For Cr2AlC (P6_3/mmc), the biaxial strain in the (0001) plane giving a mean nearest-neighbour distance of 2.133 Å within 0.001 Å is located with PBE calculations in VASP. Runs are restricted to -2.25, -1.5, -0.75 and 0 %, and no other settings can be used.

At 0 %, a value of 2.138 Å is obtained. It is known that stretching a crystal usually moves its atoms apart. With the current value too high, -1.5 % was therefore chosen next, and 2.129 Å was obtained.

Linear estimation from the last two runs gives about -0.83 %. The run is made at -0.75 %, the closest available, with the result 2.133 Å. Since the target is reached within the tolerance, the search is complete.